### Locating the pressure that gives Pb (fcc) a chosen density

Target: a density of 11.879 g/cm³ for Pb (fcc), within 0.040 g/cm³. The setting varied is pressure, and each run uses PBEsol in VASP. No settings other than 0, 1, 2 and 4 GPa are available for calculation.

Starting at 1 GPa gives 11.683 g/cm³.

Current value: too low. As pressure raises the density, the search turns to 2 GPa, which returns 11.895 g/cm³.

The result is close enough to the target, and no further runs are needed.